Which of 10 crystals that contain scandium has a band gap of 0.65 eV, within 0.10 eV? To find out, the band gap is calculated with PW91 in FLEUR MaX-R8.1 for one candidate at a time. These calculations start from structures relaxed with PBE, not with the method used for the properties themselves. The mean atomic mass of each candidate is already known and is listed in the table below.

\begin{tabular}{lrr}
\hline
candidate & structure & mean atomic mass (u) \\
\hline
ScSb & rock salt & 83.36 \\
La2YScO6 & P3m1 & 50.77 \\
ScGaCu2O4 & P-3m1 & 38.22 \\
Sc2Al2InN5 & C2/m & 32.87 \\
YScAl2N4 & Pmm2 & 30.48 \\
ScGaO3 & R3c & 32.54 \\
Sc2AlAg5 & R-3m & 82.03 \\
ScBiSeO2 & I4mm & 72.98 \\
ScBiSO2 & I4mm & 63.60 \\
ScBiTeO2 & I4mm & 82.71 \\
\hline
\end{tabular}

We know from earlier results that, within crystals that contain scandium, a higher mean atomic mass usually comes with a smaller band gap, and we let this guide the choice.

1. Our first calculation is for ScBiSO2, and the result is 1.70 eV.
2. The result lies above the target, and we therefore turn to a crystal with a higher mean atomic mass: ScBiTeO2, whose mean atomic mass is 82.71 u. It gives 0.61 eV.

Since the result falls within the tolerance, the search ends with this crystal.